Calculations with PBE in CP2K are used to find which of 13 crystals of space group F-43m that contain fluorine has a band gap of 4.691 eV to within 0.200 eV, treating one candidate at a time. Values of the volume per atom from earlier calculations are available for all candidates and are collected below.

| candidate | volume per atom (Å³) |
|---|---|
| SrBIF4 | 18.53 |
| Li4MnF7 | 12.54 |
| InBSeF4 | 14.65 |
| CsRbScInF6 | 20.88 |
| Li4NiF7 | 12.13 |
| Li4CoF7 | 12.46 |
| Li4FeF7 | 12.58 |
| InBSF4 | 13.63 |
| CsKGaAgF6 | 17.40 |
| InBTeF4 | 16.60 |
| PbBIF4 | 18.11 |
| BaBIF4 | 20.16 |
| KNaGeF6 | 15.97 |

Among crystals of space group F-43m that contain fluorine, earlier results indicate that a larger volume per atom mostly goes with a larger band gap. The search uses this as a guide.

Beginning with Li4NiF7, the calculation yields a band gap of 0.000 eV. Since the value falls short of the target, the next candidate should have a larger volume per atom. The calculation for SrBIF4, whose volume per atom is 18.53 Å³, gives 4.280 eV. A linear estimate through the last two points indicates a volume per atom of about 19.14 Å³ for the target. The remaining candidate nearest to this is BaBIF4, at 20.16 Å³, which gives 4.689 eV. This crystal is therefore the one sought, and the search ends here.